The aim is to identify which of 10 sheets that contain tungsten has an electron affinity of 7.6 eV, within 0.1 eV. The electron affinity is calculated for one candidate at a time with rVV10 in the unnamed plane-wave code. The table below lists the mean nearest-neighbour distance of the candidates, as determined in earlier calculations.

| candidate | form | mean nearest-neighbour distance (Å) |
|---|---|---|
| WMoTe3S | 2 layers | 2.5985 |
| WSe2 | 5 layers | 2.5732 |
| WMoO6 | 2 layers | 1.7906 |
| W2MoS6 | single layer | 2.4354 |
| WMoTe4 | 3 layers | 2.7652 |
| WTeSe | 2 layers | 2.6453 |
| WTe2 | 3 layers | 2.7675 |
| Ag2WSe4 | single layer | 2.4789 |
| HfW2O8 | 2 layers | 1.8124 |
| ZnWO4 | 2 layers | 1.8679 |

The choice of candidates is guided by earlier results for sheets that contain tungsten, in which a larger mean nearest-neighbour distance mostly goes with a smaller electron affinity.

1. ZnWO4 was calculated first and yielded 4.5 eV.
2. To bring the value up, the next pick had a smaller mean nearest-neighbour distance. It was WMoO6, whose mean nearest-neighbour distance was 1.7906 Å, and the result was 7.6 eV.

The result lies within the tolerance, and the crystal is taken as the one that was looked for.